# Locating a target surface energy among films that contain indium

The search is for a crystal among 9 films that contain indium whose surface energy is 0.78 J/m², within 0.06 J/m². Candidates are calculated one at a time with PBEsol in VASP.

Earlier calculations give the mean nearest-neighbour distance of each candidate, as listed below.

```
candidate         crystal structure   film  mean nearest-neighbour distance (Å)
GaInS3(10-10)                   R32  5.5 Å                                2.297
In3AuSn(010)                     Cm  7.0 Å                                2.917
Sc3InN4(010)                   C2/m  6.4 Å                                2.081
InN(110)                  rock salt  4.9 Å                                2.272
GaInCu2O4(11-20)              P-3m1  6.3 Å                                1.866
InBAsP(100)                  Pmn2_1  7.4 Å                                2.107
InAs(10-10)                wurtzite  7.5 Å                                2.597
Al2GaInN4(010)                   Cm  4.8 Å                                1.875
GaIn4As5(100)                   I-4  9.5 Å                                2.612
```

Since earlier results for films that contain indium mostly pair a larger mean nearest-neighbour distance with a lower surface energy, the candidates are chosen accordingly.

1. First, InN(110) is calculated. Its surface energy comes out as 1.79 J/m².
2. To bring the value down, a crystal with a larger mean nearest-neighbour distance is needed. GaIn4As5(100), with 2.612 Å, gives 0.77 J/m².

It is thus the crystal that was looked for.